### Setting the volume per atom of BN (P6_3/mmc) through the choice of biaxial strain in the (0001) plane

The aim is the biaxial strain in the (0001) plane that brings the volume per atom of BN (P6_3/mmc) to 9.61 Å³, within 0.06 Å³. Calculations with rev-vdW-DF2 in CP2K answer this. Runs exist for -3, -1.5, 0, +1.5 and +3 % and for no other setting.

The first run, at 0 %, gives 8.98 Å³. +1.5 % is chosen next because the value is too low and stretching a crystal usually gives it more volume. It gives 9.27 Å³.

A linear estimate from the last two runs puts the target at about +3.3 %. The nearest setting available is +3 %, which gives 9.57 Å³. The target of 9.61 Å³ is thus met within tolerance, after three runs.